ReMoO6 (P4/mmm): solving for the biaxial strain in the (001) plane at a wanted mean nearest-neighbour distance

The aim is the biaxial strain in the (001) plane at which ReMoO6 (P4/mmm) has a mean nearest-neighbour distance of 1.8482 Å (tolerance 0.0020 Å). Runs were done with LDA in VASP 6.6.1. Only -2, -1, +1 and +2 % can be run, and nothing in between.

The initial calculation at +1 % gives 1.8785 Å. The value so far is too high. Since stretching a crystal usually moves its atoms apart, the next setting to try is -2 %, which gives 1.8474 Å. That is within the tolerance of the target, so the search stops here after two runs.